Search among crystals with the zinc-blende structure for a target mean nearest-neighbour distance

We search 10 crystals with the zinc-blende structure for a mean nearest-neighbour distance of 2.62 Å within 0.03 Å. The mean nearest-neighbour distance of each candidate is calculated separately with SevenNet-l3i5+D3(BJ) in SevenNet. The mean atomic mass of each candidate is already known and is listed below.

```
candidate,mean atomic mass (u)
AlP,29.0
GaAs,72.3
ZnSe,72.2
PbTe,167.4
ZnO,40.7
AlAs,51.0
MgO,20.2
GaSb,95.7
CdO,64.2
ZnTe,96.5
```

For crystals with the zinc-blende structure, earlier results link the mean atomic mass to the mean nearest-neighbour distance. Those with a higher mean atomic mass mostly have a larger mean nearest-neighbour distance. The search makes use of this trend.

1. The first calculation, for MgO, gives 1.98 Å.
2. This result is too low, so the next candidate should have a higher mean atomic mass. It is ZnTe, with a mean atomic mass of 96.5 u, and gives 2.64 Å.

This crystal meets the target within the tolerance. The search is complete.